In this exercise, the band gap of 10 crystals that contain nitrogen is calculated one candidate at a time, using HSE06@PBE in GPAW, until one comes within 0.1 eV of 1.9 eV. The crystal structures had been relaxed with PBEsol before these calculations were carried out.

The mean atomic mass needs no calculation, as it is known for all candidates. It is shown in the table below.

| candidate | structure | mean atomic mass (u) |
|---|---|---|
| CaMg2CdI2N2 | Cmm2 | 60.36 |
| YAl2Ga2InN6 | P1 | 40.10 |
| Ge3Sn3N8 | C2 | 49.01 |
| Zn4Si2GeSnN8 | P1 | 38.82 |
| Si5GeN8 | R-3m | 23.22 |
| CdCN2 | I-42d | 38.11 |
| Si4GePbN8 | Pm | 36.02 |
| Li2Nb2N3F3 | C2 | 29.87 |
| RbAlH8N4 | P4/n | 12.61 |
| SiC5N8 | I-4 | 14.30 |

For crystals that contain nitrogen, previous calculations suggest that as the mean atomic mass rises, the band gap tends to fall. We choose the next candidate on that basis.

For Li2Nb2N3F3, the first candidate, the calculated band gap is 2.8 eV. The result is above the target, so we move to a crystal with a higher mean atomic mass. We choose Ge3Sn3N8 (49.01 u), which gives 1.8 eV. That is within the tolerance, so the search ends here after two runs.